We ask at which strain along [001] under uniaxial stress the maximum atomic spin moment of VSnSe4 (P2/m) reaches 0.900 μB, within 0.008 μB, and answer this with PBE+D3(BJ) calculations in GPAW 26.7.0. No settings other than 0, +1.2, +2.4 and +3.6 % were considered in the runs.

The search opens with a run at 0 %, which gives 0.918 μB. A value that is too high at the very end of the range leaves only one direction open. The search accordingly moves to +1.2 %, where the result is 0.897 μB.

This meets the target of 0.900 μB within the tolerance, which concludes the search after two runs. An interpolation between the runs places the exact value of 0.900 μB near +1.03 %.